Problem: at which biaxial strain in the (001) plane does the Fermi velocity of NbRu3 (Cu3Au type) reach 4.86 ×10⁵ m/s, within 0.01 ×10⁵ m/s? Calculations with PBEsol in VASP answer this. Only the following settings are available for calculation: -2.4, -1.6, -0.8 and 0 %.

First run: 0 %, result 4.98 ×10⁵ m/s.

The first run used a setting at one end of the range, and its value was too high. Only settings on one side remain, so the next run uses -1.6 %. It gives 4.92 ×10⁵ m/s.

The step was in the right direction but too small. At -2.4 %, further along, the value is 4.86 ×10⁵ m/s.

The tolerance is met, so no further run is needed.